PBEsol calculations in GPAW 26.7.0 are used to identify, among 15 films with (100) faces that contain ruthenium, a crystal whose work function equals 4.83 eV within 0.04 eV. One candidate is calculated at a time.

Below, the candidates are given with the mean nearest-neighbour distance known from earlier calculations.

\begin{tabular}{lrrr}
\hline
candidate & crystal structure & film & mean nearest-neighbour distance (Å) \\
\hline
Al3NiRu2(100) & Cmmm & 8.2 Å & 2.5185 \\
YRu2Si2(100) & I4/mmm & 8.3 Å & 2.4914 \\
AlCuRu2(100) & Pmn2\_1 & 4.3 Å & 2.4878 \\
NiPd2RuGe2(100) & P4/nmm & 7.3 Å & 2.4367 \\
CoRuSi2(100) & P2\_1 & 9.1 Å & 2.3072 \\
RuO2(100) & rutile & 8.9 Å & 1.9056 \\
RuP2(100) & Pnnm & 10.2 Å & 2.2502 \\
RuMoGe2(100) & P2\_1 & 14.7 Å & 2.4659 \\
AuRuGe2(100) & Pmn2\_1 & 3.7 Å & 2.4861 \\
PdRuSiGe(100) & P2\_1 & 14.4 Å & 2.4688 \\
Al6CuRu2(100) & C2/m & 4.2 Å & 2.5732 \\
Ru2SiGe(100) & P2\_1 & 14.3 Å & 2.4252 \\
SrRu2As2(100) & I4/mmm & 8.3 Å & 2.5602 \\
Ru3AsP2(100) & – & 8 Å, As at the surface & 2.3573 \\
CoNiCuRu(100) & I-4m2 & 7.1 Å & 2.4129 \\
\hline
\end{tabular}

Earlier results for films with (100) faces that contain ruthenium show that a larger mean nearest-neighbour distance mostly goes with a smaller work function, and this trend is used to guide the choice of candidates.

CoNiCuRu(100) is calculated first and gives 5.08 eV.

As the result is too high, Al3NiRu2(100) is calculated next, its mean nearest-neighbour distance of 2.5185 Å being larger. It yields 4.84 eV.

This crystal is therefore the one sought, and the search was ended after two runs.